Dependence of the mean nearest-neighbour distance of Hf5Al2C3 (R-3m) on biaxial strain in the (0001) plane, with a search for a set value

The aim is to find the biaxial strain in the (0001) plane that brings the mean nearest-neighbour distance of Hf5Al2C3 (R-3m) to 2.3973 Å within 0.0007 Å, using PET-OMAD-S calculations performed in UPET. The available runs are restricted to the settings 0, +0.5, +1 and +1.5 %.

Starting at 0 %, the calculation returns 2.3927 Å. The last value was too low. Because stretching a crystal usually moves its atoms apart, the search continued at +0.5 %, where the value is 2.3972 Å. With this result the target of 2.3973 Å is met within the tolerance, and the search ends.